The task is to find, among 13 crystals that contain scandium, one with a Debye temperature of 560.15 K ± 10.00 K. Candidates are calculated one by one with MACE-MPA-0 in MACE. The volume per atom of each candidate is known from earlier calculations. The table lists it.

| candidate | structure | volume per atom (Å³) |
|---|---|---|
| YSc3InN5 | Imm2 | 12.476 |
| La2Sc8AlInN12 | C2/m | 12.560 |
| CuScO2 | R-3m | 13.115 |
| LaSc2S4Br | P4/mmm | 30.114 |
| Sc3InO6 | R3 | 12.311 |
| LaLuSc2O6 | P-3m1 | 14.187 |
| CaScSi | P4/nmm | 24.234 |
| Sc3InC | Pm-3m | 18.725 |
| ScIn3O6 | Pc | 12.500 |
| ScPbO3 | cubic perovskite | 14.153 |
| LuScIn2O6 | P-3m1 | 13.669 |
| ScNbGe2O8 | I-4 | 10.401 |
| ScIn3Fe2S8 | R-3m | 21.492 |

In crystals that contain scandium, volume per atom and Debye temperature mostly move in opposite directions, according to earlier results. So a larger volume per atom points to a lower Debye temperature. This guides the choice.

The search starts with LaSc2S4Br, whose Debye temperature is 245.07 K. This is below the target. A candidate with a smaller volume per atom is needed, and LaLuSc2O6 (14.187 Å³) is chosen. It gives 444.90 K. The result is below the target, so a crystal with a smaller volume per atom comes next. This is ScNbGe2O8, with 10.401 Å³. Its result is 554.83 K. This is the crystal that was sought. The search ends.